Goal for H4CSN2 (Pmc2_1): find the pressure that gives a volume per atom of 10.739 Å³, to within 0.080 Å³. Runs are done in MACE at the MACE-MPA-0+D3(BJ) level. Runs can be done only at 0, 1, 2 and 4 GPa.

Run 1, at 4 GPa, yields 9.061 Å³. Pressure lowers the volume per atom. With the value too low, that points to 1 GPa as the next setting. Result: 10.055 Å³. A straight line through the last two runs reaches the target at about -1.1 GPa. The nearest available setting is 0 GPa, which gives 10.713 Å³. This meets the target of 10.739 Å³. Search ends.

The table gives every run from this search, in order of execution.

| pressure (GPa) | volume per atom (Å³) |
|---|---|
| 4 | 9.061 |
| 1 | 10.055 |
| 0 | 10.713 |